Using VASP 6.6.1 at the TPSS level, we looked for a crystal among 11 films that contain nitrogen whose electron affinity is 4.8 eV, within 0.1 eV, one calculation at a time. The geometries used here come from an earlier relaxation with r2SCAN. From earlier calculations, the candidates have the following band gaps:

```
candidate      crystal structure    film  band gap (eV)
InN(10-10)              wurtzite  12.3 Å          0.212
CsCSN(100)                  Pnma   8.2 Å          4.381
ScAlN2(11-20)               P3m1  10.0 Å          2.300
TaNO(001)                 P2_1/c   7.7 Å          2.046
GaAlN2(100)               Pca2_1  13.6 Å          2.274
H4BrN(110)                 P-43m   8.4 Å          3.983
AlBN2(11-20)                P3m1   8.6 Å          2.920
Hf2N2O(101)               I4/mmm   3.7 Å          3.193
Ge3N4(0001)               P6_3/m   4.6 Å          0.601
CaLiN(010)                  Pnma   3.6 Å          0.329
Sc5InN6(100)                C2/m  14.3 Å          0.277
```

Earlier results for films that contain nitrogen suggest that the electron affinity is mostly smaller where the band gap is larger, and the search uses this as a guide.

First up is Ge3N4(0001): its electron affinity comes out at 5.5 eV. Too high. A larger band gap should help, so TaNO(001) (2.046 eV) comes next, giving 4.8 eV. This is the crystal sought, so the search ends here.